### A crystal with a given density of states near the Fermi level among crystals that contain hafnium

Calculations with PBE in VASP 6.6.1 are run on 8 crystals that contain hafnium, one after the other, until one has a density of states near the Fermi level of 0.429 states/eV per atom within 0.030 states/eV per atom. Known values of the mean atomic mass for all candidates:

```
candidate   structure  mean atomic mass (u)
HfMo3N4         P-3m1                 65.30
HfSi2C3          P3m1                 45.12
HfVNiSi2        I-4m2                 68.86
ZrHfCo4Si4       C2/m                 61.78
ScHfN2F         P-6m2                 54.09
ZrHfTaO6         P3m1                 60.74
HfW            P4/mmm                181.17
ZrHf2Al          Pmm2                118.80
```

In earlier results for crystals that contain hafnium, mean atomic mass and density of states near the Fermi level mostly rise together. We pick candidates with this in mind. The search begins with HfVNiSi2. The calculated density of states near the Fermi level is 0.935 states/eV per atom. The result exceeds the target. We move to HfSi2C3, with a lower mean atomic mass of 45.12 u, and get 0.273 states/eV per atom. A linear estimate from the last two results gives a mean atomic mass of about 50.71 u. The closest remaining candidate is ScHfN2F (54.09 u), which gives 0.297 states/eV per atom. To bring the value up, a crystal with a higher mean atomic mass is chosen. This is HfMo3N4 (65.30 u), which gives 0.379 states/eV per atom. The search stopped after four runs. According to the results and the search rule, the wanted mean atomic mass lies between 65.30 u and 68.86 u. No untried candidate has a mean atomic mass in this range. The closest result was 0.379 states/eV per atom, for HfMo3N4.